## Searching crystals that contain selenium for a given density

Which of 10 crystals that contain selenium has a density of 6.6 g/cm³, within 0.1 g/cm³? The density is calculated with PBEsol in the unnamed code, one candidate at a time.

For all candidates the mean atomic mass is known in advance:

| candidate | structure | mean atomic mass (u) |
|---|---|---|
| Ag2Bi2SeS3 | R-3m | 101.11 |
| Zn2SeO | P-4m2 | 56.43 |
| LiIn2AgSe4 | I-4 | 82.54 |
| Ge3TeSeS | P3m1 | 76.09 |
| Sn2SeS | R-3m | 87.11 |
| Zn5CdSe2S4 | P3m1 | 60.46 |
| Mg2Zn2TeSe3 | R3m | 67.99 |
| RbTe2Se6 | R-3m | 90.50 |
| CuAg2SeC3S2N3 | Cm | 41.70 |
| InSe | I4/mmm | 96.90 |

The choice is guided by a trend seen in earlier results for crystals that contain selenium: where the mean atomic mass is higher, the density is mostly higher.

First, Zn5CdSe2S4 is calculated, with a density of 4.8 g/cm³. This is too low, so a crystal with a higher mean atomic mass is taken next: RbTe2Se6, with 90.50 u. It gives 4.4 g/cm³. The result for RbTe2Se6 moved away from the target, contrary to the rule of thumb. The mean atomic mass is therefore not all that determines the result. The search continues. Since the value falls short of the target, we turn to a crystal with a higher mean atomic mass, Ag2Bi2SeS3 (101.11 u). Its result is 7.7 g/cm³. Linear estimate from the last two results: the target should lie at a mean atomic mass near 97.57 u. The closest remaining candidate is InSe, with 96.90 u. Its result is 6.6 g/cm³. Its result lies within the tolerance, so this is the crystal that was looked for.